### A target Young's modulus among crystals of space group Imm2 that contain nitrogen

Which of 16 crystals of space group Imm2 that contain nitrogen has a Young's modulus of 278.6 GPa, within 10.0 GPa? Calculations with PET-OMat-S in UPET 0.3.1, one candidate at a time, can find out. As a starting point, here is the formation energy of each candidate from earlier calculations.

```
candidate      formation energy (eV/atom)
Al5Ga2InAs2N6                       -0.60
ZrV2CN2                             -1.01
GaIn2As2N                           -0.05
HfMoN2                              -0.98
Hf2TiCN2                            -1.54
Hf3Nb2C2N3                          -1.23
ZrHf2Ti2N5                          -1.78
AlGa2N3                             -0.83
As3N5                                0.70
V4Fe4N                              -0.20
Sc2AlN3                             -1.52
B7As2P3N2                           -0.10
Ga5AsP3N                            -0.29
Ga5P4N                              -0.34
AlIn4AsN4                           -0.14
TaVN2                               -1.21
```

Among crystals of space group Imm2 that contain nitrogen, a higher formation energy has mostly gone together with a lower Young's modulus in earlier results, and that pattern guides the search. To begin, AlIn4AsN4 is calculated. Its Young's modulus is 94.7 GPa. Below the target, then. Next in line is ZrV2CN2, chosen for its lower formation energy of -1.01 eV/atom, and it gives 333.8 GPa. A straight line through the last two results puts the target at a formation energy of about -0.81 eV/atom. Of the candidates left, AlGa2N3 comes nearest (-0.83 eV/atom), and it gives 278.9 GPa. At 278.9 GPa, AlGa2N3 is close enough to 278.6 GPa. It took three runs.